### Volume per atom of ZrCo6SiGe5 (P-6m2) as a function of strain along [1-100] under uniaxial stress

The question addressed is at which strain along [1-100] under uniaxial stress the volume per atom of ZrCo6SiGe5 (P-6m2) comes to 13.14 Å³, within 0.01 Å³. It is answered with PET-OMat-S calculations in UPET 0.3.1. Runs are restricted to 0, +0.5, +1 and +1.5 %.

The first run, at 0 %, gives 13.07 Å³.
Because stretching a crystal usually gives it more volume, and the value so far is too low, the search was moved to +0.5 %. A value of 13.10 Å³ was found.
By linear estimate, the target should be reached at about +1.17 %. The next run is therefore made at +1 %, which gives 13.14 Å³.
This lies within the tolerance of the target, and the search is stopped here.

A complete list of the runs, in the order in which they were carried out, is given below.

| strain (%) | volume per atom (Å³) |
|---|---|
| 0 | 13.07 |
| 0.5 | 13.10 |
| 1 | 13.14 |